At which biaxial strain in the (100) plane does the band gap of CaHfO3 (Pnma) reach 4.545 eV, within 0.005 eV? Calculations with LDA in Quantum ESPRESSO 7.5 answer this. The choice is limited to 0, +0.5, +1 and +1.5 %, since these are the only settings at which runs can be made.

The search starts at 0 %, with a result of 4.588 eV. The first run used a setting at one end of the available range, and its result was too high. Only settings on one side of it remain, so the next run uses +1 %, which gives 4.547 eV. The target, 4.545 eV, is reached within the tolerance, so the search ends.